Target: a density of 6.15 g/cm³ for TiSe2 (CdI2 type), tolerance 0.02 g/cm³. Variable: pressure. Calculations: LDA in GPAW. Calculations can be carried out for 0, 1.5, 3 and 4.5 GPa only, and at no other setting.

Starting at 1.5 GPa, the calculation gives 5.94 g/cm³. The current value is too low. Since pressure raises the density, the next run uses 4.5 GPa. It gives 6.20 g/cm³. Between 1.5 GPa and 4.5 GPa the result crosses the target. The run at 3 GPa gives 6.08 g/cm³. The results for the adjacent settings 3 GPa and 4.5 GPa enclose 6.15 g/cm³, yet each lies outside the tolerance. The closest result belongs to 4.5 GPa and amounts to 6.20 g/cm³. Joining the two results by a straight line gives an estimate of about 3.9 GPa for the target.